We look for a crystal with a mean nearest-neighbour distance of 2.6246 Å, give or take 0.0300 Å, among 13 crystals that contain aluminium. The calculations use MACE-MPA-0 in MACE 0.3.16 and are done for one candidate at a time. The mean atomic mass is already known for every candidate, as listed below.

| candidate | structure | mean atomic mass (u) |
|---|---|---|
| Al2AsP | Pmn2_1 | 39.96 |
| Al3P2N | Pm | 26.15 |
| AlN | P6_3/mmc | 20.49 |
| TaAlMoC | P-6m2 | 78.97 |
| YAl3O6 | Cm | 26.58 |
| TiAl4Mo | F222 | 41.96 |
| AlCo2Ag | P4/mmm | 63.18 |
| Sr2TaAlTe6 | C2/m | 114.88 |
| Al2Co3Pt3 | Fmmm | 102.00 |
| AlGaO3 | R-3 | 28.94 |
| AlGaO3 | I4/mcm | 28.94 |
| Al2WB2 | Imm2 | 51.88 |
| AlIn3Sb2P2 | Cmm2 | 84.61 |

Among crystals that contain aluminium, a higher mean atomic mass mostly goes with a larger mean nearest-neighbour distance, according to earlier results. This helps us choose the next candidate. For the first candidate, AlGaO3 (R-3), we obtain a mean nearest-neighbour distance of 1.9111 Å. The value falls short, which points to a crystal with a higher mean atomic mass. For AlIn3Sb2P2 (mean atomic mass 84.61 u) the calculation yields 2.5600 Å. We are below the target, so we move to Al2Co3Pt3, with a higher mean atomic mass of 102.00 u. Its result is 2.6242 Å. This is the crystal we were looking for, so the search ends after three runs.